For Si5GeC4 (I-4), the share of Si replaced by Sn was varied to bring the bulk modulus to 146.0 GPa, within 2.0 GPa. Each run was a PET-OMat-S+D3(BJ) calculation in UPET 0.3.1. For this question, the available settings were 40, 60, 80 and 100 %, and each run used one of these values.

The search began at 60 %, with a result of 129.9 GPa. The value was below the target. Since one run could not show the direction, a second run was made at 80 %, which gave 112.6 GPa. From a straight line through the two most recent runs, the target lay at about 41 %. The next run was made at 40 %, the nearest available setting, and gave 145.4 GPa. This was within the tolerance of the target, so the search ended.